Question: at which thickness of a film with (10-10) faces does the surface energy of MgZnSe2 (R-3m) reach 0.29 J/m², within 0.01 J/m²? Calculations with MACE-MPA-0 in MACE 0.3.16 are used to find out. We can set up runs at 4.4, 5.5, 6.6 and 7.7 Å and at no other setting.

Starting at 6.6 Å, the calculation gives 0.31 J/m². Too high so far, and one run does not show which way to go. A second run at 7.7 Å gives 0.50 J/m².

Since the value moved away from the target, 5.5 Å on the opposite side is tried: 0.29 J/m². Target reached, and the search ends after three runs.